Among 13 crystals of space group P-4m2 that contain sulfur, we look for a formation energy of -0.162 eV/atom, with a tolerance of 0.040 eV/atom. The formation energy is calculated with MACE-MPA-0 in MACE, one crystal after another. From earlier calculations, the candidates have the following volumes per atom.

```
candidate,volume per atom (Å³)
CdHgTeS,31.558
HfTiS4,19.207
Hg2SeS,29.079
Pb2SeS,38.648
ZnHgTeS,28.147
Hg2TeS,32.010
ZrHf2NbS8,20.193
ZrSO,19.155
Cu2SO,13.947
Al3CuP2S2,19.863
La2MoSbS2,24.928
Ga3CuP2S2,20.088
ZrTiS4,19.218
```

The choice is guided by a trend seen in earlier results for crystals of space group P-4m2 that contain sulfur: a larger volume per atom mostly means a higher formation energy.

1. The search begins with ZrHf2NbS8. Its calculated formation energy is -1.126 eV/atom.
2. That falls short. A crystal with a larger volume per atom is next, namely CdHgTeS at 31.558 Å³, giving -0.331 eV/atom.
3. A linear estimate from the last two results places the target near a volume per atom of 33.974 Å³. The closest remaining candidate is Hg2TeS, with 32.010 Å³. It gives -0.142 eV/atom.

This crystal meets the target of -0.162 eV/atom, so the search stops after three runs.